### Finding the thickness of a film with (0001) faces that gives BeF2 (P3_121) a chosen mean nearest-neighbour distance

For BeF2 (P3_121), we look for the thickness of a film with (0001) faces at which the mean nearest-neighbour distance comes to 1.5157 Å, within 0.0020 Å. Each run is a calculation with SevenNet-l3i5+D3(BJ) in SevenNet. Calculations are available only at the following settings: 5.3, 7, 8.8 and 10.6 Å.

A first run at 5.3 Å yields 1.4785 Å. Since the first run already sat at one end of the range of settings and its value was too low, the remaining candidates all lie on one side of it. Of these, 8.8 Å comes next, and it gives 1.5080 Å.

The last step went the right way but not far enough, so the next run is at 10.6 Å, further on. It gives 1.5160 Å. The search therefore ends after three runs, since the result is within the tolerance.